# Matching a target band gap in MoTe2 (P6_3/mmc) through the strain along [1-100] under uniaxial stress

The question is at which strain along [1-100] under uniaxial stress the band gap of MoTe2 (P6_3/mmc) reaches 0.60 eV, within 0.01 eV. I answered it with calculations using rVV10 in the unnamed code. As for the grid, it covers 0, +1.2, +2.4 and +3.6 % and nothing in between, since no other settings could be run.

Starting at +2.4 %, the result is 0.63 eV. Since the value is too high and a single point gives no direction, I tried +1.2 % next, which gives 0.65 eV. The last two results, joined by a straight line, hit the target at roughly +4.2 %. So next is +3.6 %, giving 0.60 eV. That is within tolerance of the target, so the search stops here.